The aim is to find, among 13 crystals that contain sulfur, a crystal whose minimum direct gap is 0.739 eV to within 0.070 eV. The minimum direct gap was computed with PBEsol in GPAW 26.7.0, one candidate at a time. For all candidates, the mean atomic mass is already known. The values are given in the following table.

\begin{tabular}{lrr}
\hline
candidate & structure & mean atomic mass (u) \\
\hline
LiAlS2 & Pmmm & 24.51 \\
BeSO4 & I-4 & 17.51 \\
GaCuSeS & I2\_12\_12\_1 & 61.08 \\
Ag3AsS3 & R3c & 70.67 \\
Sn3TeSe3S2 & R3 & 87.20 \\
Ge5Te3S2 & Cm & 81.01 \\
LiLu4ScS8 & F-43m & 72.02 \\
Tl3AsSe2S & Cm & 125.44 \\
Mg2InCuS4 & I-42m & 44.40 \\
Zn5SnS6 & P3m1 & 53.16 \\
Si2GeSnS8 & P2 & 42.00 \\
Sr2SeS & P4/mmm & 71.57 \\
SnSeS & Cm & 76.58 \\
\hline
\end{tabular}

Among crystals that contain sulfur, a higher mean atomic mass mostly goes with a smaller minimum direct gap, according to earlier results. This guides which candidate to try next.

The search begins with Tl3AsSe2S. Its minimum direct gap is 0.274 eV.

The result falls short of the target, which points to a crystal with a lower mean atomic mass. For Sn3TeSe3S2, with 87.20 u, the value is 0.570 eV.

The linear estimate based on the last two results is a mean atomic mass of about 65.37 u. We therefore calculated GaCuSeS, whose mean atomic mass of 61.08 u is the closest among those left, and obtained 0.409 eV.

Here the rule of thumb does not hold: GaCuSeS moves the result away from the target. Other factors besides the mean atomic mass evidently matter, and the search continues. Since the result is too low, we moved to a lower mean atomic mass and calculated Mg2InCuS4 (44.40 u), obtaining 1.135 eV.

A linear estimate from the last two results places the target near a mean atomic mass of 53.50 u. The closest remaining candidate is Zn5SnS6, at 53.16 u, which gives 0.742 eV.

With this result, the crystal is identified after five runs.